The question is which biaxial strain in the (100) plane brings the volume per atom of TaMo3TeS7 (Cm) to 18.649 Å³, within 0.020 Å³. Calculations with vdW-DF-cx in SIESTA answer it. The available settings are limited to -1.5, -1, -0.5 and 0 %.

Run 1 at 0 % yields 18.959 Å³. The result so far is too high, and stretching a crystal usually gives it more volume. This points to −1 %, which gives 18.662 Å³. This meets the target of 18.649 Å³ within tolerance, so no further runs are needed.